## Selecting one of the films with (11-20) faces that contain selenium by its ionisation energy

The aim of this search is an ionisation energy of 4.947 eV within 0.050 eV among 15 films with (11-20) faces that contain selenium. The ionisation energy of each candidate was calculated individually with LDA in GPAW 26.7.0. The crystal structures had been relaxed with PBE before these calculations.

The band gap of each candidate is known from earlier calculations and is listed below.

| candidate | crystal structure | film | band gap (eV) |
|---|---|---|---|
| SnPbSeS(11-20) | R3m | 8.5 Å | 1.0 |
| MgPbTeSe(11-20) | R3m | 8.5 Å | 1.5 |
| MgCdSeS(11-20) | P3m1 | 8.4 Å | 2.0 |
| Cd2SeS(11-20) | R-3m | 4.0 Å | 1.0 |
| BeSe(11-20) | – | 11 Å, Se at the surface | 4.2 |
| Ca2Zn2SeS3(11-20) | P3m1 | 8.3 Å | 2.2 |
| MgCd2Te2Se(11-20) | P3m1 | 6.8 Å | 1.6 |
| Pb2TeSe(11-20) | R-3m | 4.5 Å | 1.3 |
| Sn3Te2Se(11-20) | P-3m1 | 8.9 Å | 0.6 |
| Cd2HgSeS2(11-20) | P3m1 | 4.3 Å | 1.6 |
| CdPbTeSe(11-20) | R3m | 4.4 Å | 1.9 |
| Be3Se2S(11-20) | – | 11 Å, S at the surface | 4.3 |
| MgZnSeS(11-20) | P3m1 | 16.1 Å | 2.0 |
| CdHgSeS(11-20) | R3m | 8.6 Å | 0.9 |
| Mg3TeSeS(11-20) | P3m1 | 8.6 Å | 2.1 |

Earlier results for films with (11-20) faces that contain selenium show that those with a larger band gap mostly have a higher ionisation energy. I used this to guide the choice of the next candidate.

1. For the first candidate, Ca2Zn2SeS3(11-20), the calculation gives 5.414 eV.
2. Since the result exceeds the target, the next candidate has a smaller band gap. I took Pb2TeSe(11-20) (1.3 eV) and obtained 4.934 eV.

The search therefore ends here, with this crystal as the one sought.